Take 9 aluminium-doped crystals that contain sulfur. We're looking for a substitution energy of -1.2 eV, to within 0.1 eV. We compute one candidate at a time, with PBE in GPAW. The table below shows the change in volume per atom for each candidate. We have these from earlier calculations.

| candidate | crystal structure | defect | change in volume (%) |
|---|---|---|---|
| Zn6SeS5 | P3m1 | Al-doped, cell of 36 atoms | 1.51 |
| Cu2ZnSnS4 | I-4 | Al-doped, cell of 32 atoms | -1.90 |
| ZnCdSeS | R3m | Al-doped, cell of 28 atoms | 1.55 |
| SnPb2S3 | P2_1/m | Al-doped, cell of 24 atoms | -2.24 |
| Cd3SeS2 | P3m1 | Al-doped, cell of 36 atoms | -0.28 |
| Cd3Se2S | P-3m1 | Al-doped, cell of 24 atoms | -1.28 |
| Sn2TeS3 | Ima2 | Al-doped, cell of 24 atoms | -4.33 |
| ZnCd2S3 | P3m1 | Al-doped, cell of 24 atoms | 1.69 |
| Zn2SeS | P6_3mc | Al-doped, cell of 32 atoms | 1.57 |

Earlier results for aluminium-doped crystals that contain sulfur show a pattern. Those with a larger change in volume per atom mostly have a higher substitution energy. We use that to pick the next candidate.

1. For Al-doped Cd3Se2S, the substitution energy is -0.6 eV. That's our starting point.
2. Too high. So next we want a smaller change in volume per atom. That's Al-doped SnPb2S3, at -2.24 %. It gives -0.1 eV.
3. The rule of thumb didn't hold for Al-doped SnPb2S3. Its result is further from the target. The change in volume per atom alone doesn't decide it. We carry on. To lower the result, the search moves to a smaller change in volume per atom, choosing Al-doped Sn2TeS3 (-4.33 %). Its result is -1.2 eV.

That is close enough to -1.2 eV. We are done after three runs.